This section determines the thickness of a film with (10-10) faces at which the density of states near the Fermi level of CoAg (R-3m) reaches 1.122 states/eV per atom, within 0.020 states/eV per atom. The question is answered by calculations with PBEsol in GPAW. For this purpose, computations are limited to the values 3.9, 4.6, 5.4 and 6.2 Å.

An initial calculation at 4.6 Å yields 1.378 states/eV per atom. The value exceeds the target, but one run gives no indication of the direction to take. A second run at 6.2 Å gives 1.119 states/eV per atom. With this result the target of 1.122 states/eV per atom is met within the tolerance, and the search is complete.